This section finds the pressure giving MgCdS2 (R-3m) a volume per atom of 18.09 Å³, within 0.10 Å³, using r2SCAN calculations in GPAW. The data set contains runs at 0, 4, 8 and 12 GPa and at no other settings.

The first run, at 0 GPa, gives 18.99 Å³. The current value is too high. Since pressure lowers the volume per atom, the next setting is 8 GPa, which gives 17.49 Å³.

Fitting a straight line to the last two results puts the target near 4.8 GPa. The run at 4 GPa, the closest available setting, gives 18.16 Å³. This is within the tolerance, and the search ends.